Using PBE in VASP, I look for the share of In replaced by Ga at which the volume per atom of InP (zinc blende) equals 25.08 Å³, within 0.30 Å³. Runs are available at 0, 25, 50, 75 and 100 % and at no other setting.

My first run, at 75 %, gives 22.17 Å³. I am below the target and do not yet know in which direction to go. At 25 % I get 24.95 Å³. Close enough: the search finishes here, after two runs in total.